Our target is a band gap of 4.44 eV for NaI (rock salt), with a tolerance of 0.03 eV. The quantity to vary is the share of Na replaced by Li. Calculations are done with r2SCAN in VASP. The allowed settings are 0, 25, 75 and 100 %, and no others.

Step 1: run at 25 %. The value is 4.58 eV. That is too high. A single point does not show the trend. A run at 0 % gives 4.45 eV. The tolerance is met. The search took two runs.